## Finding the share of Si replaced by Ge that gives PtSi (Pnma) a chosen lattice parameter b

At which share of Si replaced by Ge does the lattice parameter b of PtSi (Pnma) reach 3.66 Å, within 0.01 Å? PBEsol calculations in the unnamed plane-wave code answer this. Runs are possible at 0, 25, 50, 75 and 100 %, and at no other setting.

We begin with 25 %. The result is 3.63 Å.

This falls short of the target, and one point cannot tell the direction. A second run at 50 % gives 3.66 Å. The result meets the target 3.66 Å within the tolerance, and we stop here after two runs.